# Finding the biaxial strain in the (010) plane at which Cs2S3 (Cmc2_1) reaches a set in-plane stress

The question is at which biaxial strain in the (010) plane the in-plane stress of Cs2S3 (Cmc2_1) comes to −0.194 GPa, within 0.030 GPa. The runs use PBEsol in GPAW. The available settings are -2, -1, +1 and +2 %. No other setting can be run.

First run at −2 %. Result: −0.370 GPa. Result so far: too low. From physics, more stretching needs more tensile stress. The search therefore continues with +1 %, which gives 0.153 GPa. A linear estimate from the last two runs gives about −1.0 %. The run is made at −1 %, the nearest setting. Result: −0.175 GPa. This lies within the tolerance. The search is complete after three runs.

The table gives every run in sequence.

| strain (%) | in-plane stress (GPa) |
|---|---|
| −2 | −0.370 |
| 1 | 0.153 |
| −1 | −0.175 |